At which biaxial strain in the (001) plane does the mean nearest-neighbour distance of NiPdGe2 (Pmn2_1) come to 2.4138 Å, within 0.0005 Å? We answer this with PBEsol calculations in Quantum ESPRESSO. Runs are available at 0, +0.75, +1.5 and +2.25 % and at no other setting.

At 0 %, the first calculation yields 2.4048 Å. It is known that stretching a crystal usually moves its atoms apart. As the present result is too low, the search continues with +1.5 % and finds 2.4108 Å. A straight line through the last two runs reaches the target at about +2.25 %. The nearest available setting, +2.25 %, gives 2.4140 Å. The result lies within the tolerance, which ends the search after three runs.